The search described below seeks the strain along [0001] under uniaxial stress at which InN (wurtzite) has a volume per atom of 15.43 Å³, within 0.01 Å³, with every run done with PBEsol in VASP. Runs are available at -1.5, -1, -0.5 and 0 % and at no other settings, which means the setting in question can only be one of these.

Starting at 0 %, the calculation gives 15.50 Å³. It is known that stretching a crystal usually gives it more volume. With the current value too high, this pointed the search toward -0.5 %, and the run there gave 15.46 Å³. From a straight line through the last two runs, the target should be reached at about -0.88 %. The next run is therefore made at -1 %, the nearest setting available, and gives 15.43 Å³. The result is within the tolerance of the target, which concludes the search.